Which of 14 crystals of three elements has a band gap of 1.980 eV, within 0.200 eV? To answer this, I calculated the band gap of one candidate after another with HSE06 in the unnamed plane-wave code. For reference, the candidates and their mean nearest-neighbour distance, known from earlier calculations, are:

| candidate | structure | mean nearest-neighbour distance (Å) |
|---|---|---|
| Al5InAs6 | C222 | 2.4746 |
| Nb6PbS16 | Amm2 | 2.3622 |
| WMoSi4 | P4/mmm | 2.5759 |
| YTaO4 | C2/c | 1.9573 |
| Ga3As2N | I-4m2 | 2.2477 |
| Hf2AlSi2 | Immm | 2.5598 |
| Lu2NiO4 | I4/mmm | 2.0006 |
| GaInO3 | P6_3/mmc | 1.9874 |
| Sn4Se5S3 | Cm | 2.6302 |
| GaCuSe2 | I-42d | 2.4307 |
| ZnGa2O4 | spinel | 1.9803 |
| Y3InO | Pm-3m | 2.5804 |
| BaCaPb4 | Pnma | 3.2255 |
| InAuPd | half-Heusler | 2.7336 |

In earlier results for crystals of three elements, the ones whose mean nearest-neighbour distance is larger mostly have a band gap that is smaller. This trend, which I apply only within crystals of three elements, guided the choice.

Starting with Sn4Se5S3, I obtain 1.183 eV. Since the result falls short of the target, the next candidate has a smaller mean nearest-neighbour distance. I took Al5InAs6 (2.4746 Å) and obtained 2.096 eV. The search therefore ends here, with this crystal as the one sought.